Finding the pressure that gives CoSi2 (fluorite) the wanted melting point

Goal: find the pressure at which CoSi2 (fluorite) has a melting point of 1900 K, give or take 9 K. Method: r2SCAN in VASP 6.6.1. A machine-learned potential gave a first melting point, which was then corrected to r2SCAN. For this check, the available settings are 0, 5, 10 and 15 GPa, so the answer has to come from one of those.

Starting point 15 GPa, result 2084 K. First run: an extreme setting, and the value is too high. There is nothing further out in that direction, so the search moves the other way. 10 GPa gives 2034 K.

Drawing a straight line through the last two results puts the target near -3.4 GPa. I ran the nearest setting, 0 GPa, and got 1895 K. This one is inside the tolerance, and the search ends with three runs.